Goal: a transverse speed of sound of 5.54 km/s (tolerance 0.08 km/s) among 12 crystals that contain barium. Method: PBEsol in the unnamed plane-wave code, one candidate per run. I start from the mean nearest-neighbour distance of the candidates, which earlier calculations have already determined. The values are listed below.

| candidate | structure | mean nearest-neighbour distance (Å) |
|---|---|---|
| Ba3SeS2 | P-3m1 | 3.189 |
| BaSr2O3 | Cmcm | 2.536 |
| Ba2Ti2S5O | I4/mmm | 2.426 |
| Ba2SrSi6 | C2/m | 2.669 |
| BaAuSi2Ge | I4mm | 2.699 |
| BaSrZr2O6 | Pmm2 | 2.206 |
| Ba3SrNb2Al2O12 | I4mm | 2.112 |
| BaAlGa | P-6m2 | 2.908 |
| BaSrHfTiO6 | Pmmm | 2.153 |
| Ba2Fe2Se2OF2 | I4/mmm | 2.432 |
| BaB6 | Pm-3m | 1.934 |
| BaNa4SrCd2Sb4 | Pm | 3.092 |

Earlier results for crystals that contain barium link the two properties: a larger mean nearest-neighbour distance mostly means a lower transverse speed of sound. I pick the candidate accordingly. My first calculation was for Ba2Ti2S5O. It gave 3.28 km/s. Since the value falls short of the target, I took BaB6, whose mean nearest-neighbour distance is smaller at 1.934 Å. The result was 5.52 km/s. This is the crystal the search was meant to find, and no further candidates need checking.